The target was a volume per atom of 15.279 Å³, within 0.200 Å³. The candidates were 14 crystals that contain tungsten. I calculated one at a time, with PBE in VASP.

The mean atomic mass is already known for every candidate. Here it is:

<table>
<tr><th>candidate</th><th>structure</th><th>mean atomic mass (u)</th></tr>
<tr><td>TiRuW2O8</td><td>P2/m</td><td>53.7</td></tr>
<tr><td>NiWGe</td><td>P4/nmm</td><td>105.1</td></tr>
<tr><td>WC</td><td>wurtzite</td><td>97.9</td></tr>
<tr><td>CoIrW2Mo4</td><td>Pm</td><td>125.3</td></tr>
<tr><td>Al7Pt3WMo</td><td>P312</td><td>87.8</td></tr>
<tr><td>Mn6W6C</td><td>Fd-3m</td><td>111.1</td></tr>
<tr><td>TiAlWMo</td><td>F-43m</td><td>88.7</td></tr>
<tr><td>Sr2MgWO6</td><td>I4/m</td><td>47.9</td></tr>
<tr><td>TiTa4WC6</td><td>P3m1</td><td>85.6</td></tr>
<tr><td>Mn2W3C</td><td>R32</td><td>112.2</td></tr>
<tr><td>NbWO4</td><td>I-4m2</td><td>56.8</td></tr>
<tr><td>Nb2W2C3N</td><td>Fmm2</td><td>75.4</td></tr>
<tr><td>Hf3WMo2N6</td><td>P3</td><td>82.9</td></tr>
<tr><td>Hf9FeW4</td><td>P6_3/mmc</td><td>171.3</td></tr>
</table>

For crystals that contain tungsten, earlier results show a clear trend. A higher mean atomic mass usually means a larger volume per atom. So I picked candidates with that in mind.

1. I started with NiWGe, which gave 13.819 Å³.
2. That falls short. A crystal with a higher mean atomic mass should help, so I ran CoIrW2Mo4, whose mean atomic mass is 125.3 u. It gave 15.204 Å³.

That matches 15.279 Å³ within the tolerance. This is the one. It took two runs.